# Search among crystals that contain ruthenium for a specified density

Which of 12 crystals that contain ruthenium has a density of 9.373 g/cm³, within 0.300 g/cm³, was determined by calculating the density of the candidates one by one with PBE in VASP. The candidates are listed below together with their known mean atomic mass.

```
candidate                   mean atomic mass (u)
Ti4NbRuC3N3 (Pm)                            38.6
SrRuS3 (cubic perovskite)                   57.0
NiPtRuSi6 (P3m1)                            58.2
RuGe (NiAs type)                            86.8
Al2RhRu (P4/mmm)                            64.5
TaAlAgRu (F-43m)                           104.2
TiRu3O8 (Immm)                              39.9
Ta2RuW (P4/mmm)                            161.7
CaRu2SnO6 (R32)                             45.7
MnCoPtRu (P4mm)                            102.5
SrRuSe3 (cubic perovskite)                  85.1
ZrRuN2 (P4/mmm)                             55.1
```

Among crystals that contain ruthenium, a higher mean atomic mass has been found in earlier results to go mostly with a higher density, and the selection was guided accordingly.

The search was started with NiPtRuSi6, giving 6.443 g/cm³.

Since the value fell short of the target, RuGe, with a higher mean atomic mass of 86.8 u, was calculated next, yielding 9.176 g/cm³.

Agreement within the tolerance was thereby obtained, and the search among the crystals was ended after two runs.